PET-OMAD-S+D3(BJ) calculations in UPET, one candidate at a time, are used to find which of 11 crystals of two elements has a maximum zone-centre phonon frequency without LO shift of 1926.35 cm⁻¹ to within 80.00 cm⁻¹.

The table lists the mean nearest-neighbour distance of each candidate, taken from earlier calculations.

```
candidate           mean nearest-neighbour distance (Å)
Sn3N4 (P6_3/m)                                   2.0211
BaO (P6_3/mmc)                                   2.5734
GaAs (zinc blende)                               2.4266
GaSb (zinc blende)                               2.6136
ZrO2 (I4_1/amd)                                  2.0543
C11F7 (C2/m)                                     1.3308
HC2 (P2_1/c)                                     1.2031
Al2O3 (R-3c)                                     1.8528
SiO2 (P3_221)                                    1.6195
NbP (I4_1md)                                     2.4899
InBr (Cmcm)                                      2.9609
```

For crystals of two elements, earlier results link mean nearest-neighbour distance and maximum zone-centre phonon frequency without LO shift: where the mean nearest-neighbour distance is larger, the maximum zone-centre phonon frequency without LO shift is mostly lower. This sets the order of the search.

The first candidate is ZrO2. Its maximum zone-centre phonon frequency without LO shift comes out as 615.73 cm⁻¹. Too low, so a crystal with a smaller mean nearest-neighbour distance is next: C11F7 (mean nearest-neighbour distance 1.3308 Å). It gives 2240.14 cm⁻¹. A linear estimate puts the target at a mean nearest-neighbour distance of about 1.4706 Å. SiO2 comes nearest with 1.6195 Å and yields 1118.81 cm⁻¹. Outcome of the search: no match. By the guiding rule and the data, the wanted mean nearest-neighbour distance lies between 1.3308 Å and 1.6195 Å, and no untried candidate has a value between these two. Runs made: three runs. Closest value: 2240.14 cm⁻¹, for C11F7.